Which of 8 crystals of space group P23 that contain oxygen has a band gap of 3.40 eV, within 0.20 eV? To find out, I calculated the band gap with r2SCAN in VASP for one candidate after another. Each candidate is listed below with its mean atomic mass, known in advance.

```
candidate,mean atomic mass (u)
Cu6AsPO8,38
Na6SbAsO8,29
Na6AsPO8,23
Ag6SbAsO8,61
Li6AsPO8,17
Ag6AsPO8,55
Au6AsPO8,88
Au6SbAsO8,94
```

Among crystals of space group P23 that contain oxygen, the earlier calculations mostly pair a higher mean atomic mass with a smaller band gap. I applied this rule only to crystals of space group P23 that contain oxygen when choosing the next candidate.

The search began with Ag6SbAsO8, which gave a band gap of 0.00 eV. The result was below the target, so the next run was Li6AsPO8, with its lower mean atomic mass of 17 u. It gave 5.39 eV. A straight line through the last two results puts the target at a mean atomic mass of about 33 u. Of the candidates left, Na6SbAsO8 comes nearest with 29 u, and it gave 3.30 eV. This crystal is the one I was looking for, so the search ends here.